The question here is which pressure brings the band gap of Ba2TaBiS6 (Fm-3m) to 0.928 eV, with a tolerance of 0.007 eV. The runs were done with PBEsol in VASP 6.6.1. Keep in mind that runs can be done only at 0, 2, 4 and 8 GPa.

Starting at 0 GPa, we get 0.948 eV. Starting from an extreme setting gave a value that is too high. That leaves settings on one side only, and the next run, with 2 GPa, gives 0.931 eV. That is close enough to the target of 0.928 eV, and the search stops.